At which biaxial strain in the (11-20) plane does the mean nearest-neighbour distance of Al2Ga3InP3N3 (P31m) reach 2.0814 Å, within 0.0010 Å? To answer this, calculations with PBE in Quantum ESPRESSO are run at several settings. For this question we are restricted to runs at -1.5, 0, +1.5 and +3 %.

Starting at 0 %, we obtain 2.0977 Å.
The result up to this point is too high. It is known that stretching a crystal usually moves its atoms apart, so the setting has to be shifted accordingly, and with -1.5 % the calculation gives 2.0810 Å.
That is within the tolerance around the target of 2.0814 Å, which brings the search to an end.
If we interpolate between the calculated points, the value of exactly 2.0814 Å corresponds to roughly -1.46 %.